The pressure at which OsO2 (rutile) reaches a target density

This section looks at the density of OsO2 (rutile). We look for the pressure where it equals 11.528 g/cm³, within 0.030 g/cm³. All runs use PBE in SIESTA. Only the following settings are possible for the runs: 0, 5, 10 and 15 GPa.

We begin with a run at 0 GPa. It gives 11.336 g/cm³. It is known that pressure raises the density. The current value is too low, so the next setting was 5 GPa. This run gave 11.537 g/cm³.

So the target of 11.528 g/cm³ is met within the tolerance. It took two runs. By interpolation between the runs, the exact target of 11.528 g/cm³ lies at about 4.78 GPa.